We look for the strain along [001] under uniaxial stress at which ZrTiSn2O6 (Pmm2) has a density of 5.191 g/cm³, within 0.005 g/cm³, using MACE-MPA-0 calculations in MACE. Calculations are available only at the following settings: 0, +1, +2 and +3 %.

A first calculation at 0 % yields 5.223 g/cm³. The value so far is too high. Since stretching a crystal usually lowers its density, the next run moves to +2 %, which gives 5.161 g/cm³. The last two runs, joined by a straight line, point to about +1.0 %. The run at +1 %, the nearest setting, gives 5.192 g/cm³. With this value inside the tolerance, no further runs are needed.